Tuning the minimum direct gap of RbCl (rock salt) by biaxial strain in the (001) plane

At which biaxial strain in the (001) plane does the minimum direct gap of RbCl (rock salt) come to 7.86 eV, within 0.01 eV? I settle this with G0W0@PBE calculations in VASP. Before these calculations, I had relaxed the crystal structures with PBEsol. My calculations are restricted to the settings -3, -1.5, 0, +1.5 and +3 %, so I cannot evaluate any value in between.

Run 1 is at 0 %. It gives 7.76 eV.

The value is too low, but I do not yet know the direction. At -3 %, I obtain 7.86 eV.

This is close enough to 7.86 eV, so no further run is needed.